Target: a volume per atom of 14.22 Å³ for TaCoIrRu (Pmmm), within 0.01 Å³. Setting: strain along [010] under uniaxial stress. Method: PBE in VASP 6.6.1. The available settings are limited to 0, +1.2, +2.4 and +3.6 %.

At 0 %, the first result is 14.05 Å³. The current value is too low. It is known that stretching a crystal usually gives it more volume, so +2.4 % is the sensible next setting. It gives 14.18 Å³. The last two runs, joined by a straight line, suggest about +3.1 %. At +3.6 %, the nearest setting on offer, the result is 14.24 Å³. The target of 14.22 Å³ lies between what +2.4 % and +3.6 % give, and those two are neighbours, so no setting remains to try. Neither result is within tolerance. The best available is +3.6 % with 14.24 Å³, and linear interpolation suggests about +3.2 %.

The table below lists every run described above, in the order in which it was made.

| strain (%) | volume per atom (Å³) |
|---|---|
| 0 | 14.05 |
| 2.4 | 14.18 |
| 3.6 | 14.24 |